We searched for the pressure at which H2C4SN (P2_1/c) had an effective hole mass of 1.90 mₑ, allowing a deviation of 0.04 mₑ. All runs used r2SCAN+rVV10 in VASP. We could only run calculations at 0, 2, 4 and 6 GPa, so we limited the search to these settings.

The first run, at 6 GPa, gave 1.56 mₑ. We had started at one end of the range, and the result there was already too low. Because no setting lay further out on that side, the search could only continue in the other direction. The next run used 4 GPa and returned 1.70 mₑ. A straight line through the last two runs reached the target at about 1.1 GPa. The nearest setting available was 2 GPa, which gave 1.92 mₑ. Since this was close enough to the target of 1.90 mₑ, no further runs were needed.

To review the procedure, the table below shows every run in the order in which it was performed.

| pressure (GPa) | hole mass (mₑ) |
|---|---|
| 6 | 1.56 |
| 4 | 1.70 |
| 2 | 1.92 |